## Identification of a crystal with a specified density among crystals of four elements

For 11 crystals of four elements, the task is to find one whose density equals 2.43 g/cm³ within 0.20 g/cm³, by calculating the density of single candidates in the unnamed code with rVV10. The mean atomic mass is known for all candidates, as shown in the table.

| candidate | structure | mean atomic mass (u) |
|---|---|---|
| AlGaSbAs | P3m1 | 73.35 |
| Zr4Ti4ZnAg3 | I4mm | 78.78 |
| In2Bi2Te3S3 | Pm | 112.66 |
| AlSiPbH | P3m1 | 65.82 |
| H7C14N2F | P-1 | 9.26 |
| TiPtMo2Te8 | Pmm2 | 121.30 |
| In8WSe6S | P3m1 | 100.52 |
| Re3WTe3Se5 | P3m1 | 126.68 |
| GeSb2Te2Se2 | R-3m | 104.18 |
| ZrHf2Se5S | P3m1 | 97.24 |
| TeH4C9N2 | C2/m | 16.73 |

Among crystals of four elements, a higher mean atomic mass has mostly been found together with a higher density in earlier results, and the search is guided accordingly.

The search begins with Re3WTe3Se5, giving 9.02 g/cm³. Since the value was above the target, H7C14N2F was tried next, with a lower mean atomic mass of 9.26 u. The result was 1.45 g/cm³. A straight line through the last two results put the target at a mean atomic mass of about 24.46 u. Of the remaining candidates, TeH4C9N2 came nearest (16.73 u) and gave 2.53 g/cm³. This is within the tolerance of the target, so this crystal is the one sought, and the search was ended after three runs.